Searching crystals of space group P3m1 for a target elastic constant C33

Using MACE-MPA-0+D3(BJ) in MACE, we calculate the elastic constant C33 of candidates from a set of 12 crystals of space group P3m1, one at a time, until one lies within 6.0 GPa of 39.4 GPa. From earlier calculations we already know the mean nearest-neighbour distance of every candidate. The values are collected here:

```
candidate,mean nearest-neighbour distance (Å)
Zn3Hg3SeS5,2.417
CaZn2O3,2.028
Zr5SeS9,2.569
Zn2SbI,2.637
TiSnSeS3,2.518
MgZn4Cd3O8,2.012
Hf3PtSe5S3,2.562
Mg3ZnSe4,2.527
BiSbTe2,3.047
ScAlSe3,2.468
Mg3Zn2CdS6,2.392
Ga2In2TeSe3,2.600
```

Within crystals of space group P3m1, earlier results link the two properties. Crystals with a larger mean nearest-neighbour distance mostly have a lower elastic constant C33, and we pick the next candidate with this in mind.

The first candidate is Zr5SeS9, and its elastic constant C33 comes out as 48.6 GPa. To bring the result down, we choose Ga2In2TeSe3, whose mean nearest-neighbour distance of 2.600 Å is larger. Its result is 41.5 GPa. This is the one we were looking for, found after two runs.